This entry records a search for the biaxial strain in the (11-20) plane at which ZnTe (wurtzite) attains a band gap of 1.01 eV to within 0.02 eV, using PBEsol in the unnamed plane-wave code. For this question the available runs cover 0, +1, +2 and +3 % only.

Starting at 0 %, the calculation gives 1.27 eV. Too high at the extreme setting, so the next run moves inward. At +2 % the result is 1.00 eV. The result lies within the allowed deviation from the target, so the search ends after two runs. Exactly 1.01 eV would correspond, by interpolation between the runs, to about +1.93 %.